The task is to find, among 10 crystals of three elements, a crystal with a minimum direct gap of 1.52 eV to within 0.10 eV. Each candidate is calculated in turn with r2SCAN-L in VASP. The following table collects the mean atomic mass, which is known in advance for all candidates.

```
candidate   structure  mean atomic mass (u)
SbNO       I2_12_12_1                 50.59
Mg2SeS           R-3m                 39.91
BaSbH             R3m                 86.70
Si3SnO8          Cmmm                 27.58
Cd3TeS2          P3m1                 88.16
ZnBeS2            R3m                 34.63
Li3VO4          I-42m                 16.97
ZnBeS2          I-42d                 34.63
YGaN2            R-3m                 46.66
B5SbAs4           R3m                 47.55
```

Previous results for crystals of three elements suggest that their minimum direct gap mostly falls as the mean atomic mass rises, being smaller where the mean atomic mass is higher. This relation guided which candidates were tried. The first calculation, for YGaN2, yields 2.05 eV. With the result too high, the search moves to SbNO, whose mean atomic mass of 50.59 u is higher, and obtains 1.51 eV. This crystal therefore meets the target of 1.52 eV, which completes the search after two runs.